**Control of minimum direct gap in ZnS (P6_3mc) by biaxial strain in the (0001) plane**

The aim is to find the biaxial strain in the (0001) plane that brings the minimum direct gap of ZnS (P6_3mc) to 2.132 eV with a tolerance of 0.007 eV. Calculations are carried out at the PBE level in FLEUR MaX-R8.1. The crystal structures had previously been relaxed with PBEsol. No settings other than -1.6, -0.8, 0, +0.8 and +1.6 % were included in the calculations.

A first run is performed at 0 % and gives 2.259 eV.

The value is too high. Since one run alone does not show which way to proceed, a further run is made at −0.8 %, which yields 2.271 eV.

The last step went the wrong way, so +0.8 %, on the other side, is tried next, returning 2.216 eV.

Although the last step approached the target, it fell short, so a run further on, at +1.6 %, is made. This yields 2.128 eV.

As this matches 2.132 eV within the tolerance, the procedure is complete after four runs.

Interpolating between the calculated points, the target of 2.132 eV itself would be attained at about +1.564 %.

For reference, the complete set of runs is given below in order of execution.

```
strain (%)  minimum direct gap (eV)
0                             2.259
−0.8                          2.271
0.8                           2.216
1.6                           2.128
```